Calculations with r2SCAN in the unnamed code are used to locate the biaxial strain in the (001) plane at which Sc3AlN4 (C2/m) has a band gap of 0.64 eV, within 0.01 eV. Calculations are available only at -2.4, -1.6, -0.8 and 0 %.

Beginning at -0.8 %, the calculation returns 0.68 eV.
The result lies above the target. To find out which way to move, a second run is made at 0 %, giving 0.70 eV.
A straight line through the last two runs reaches the target at about -2.40 %. The nearest available setting is -2.4 %, which gives 0.61 eV.
A straight line through the previous two results crosses the target at about -1.60 %. Taking the nearest available setting, -1.6 %, yields 0.65 eV.
This satisfies the tolerance around the target 0.64 eV, and the search concludes after four runs.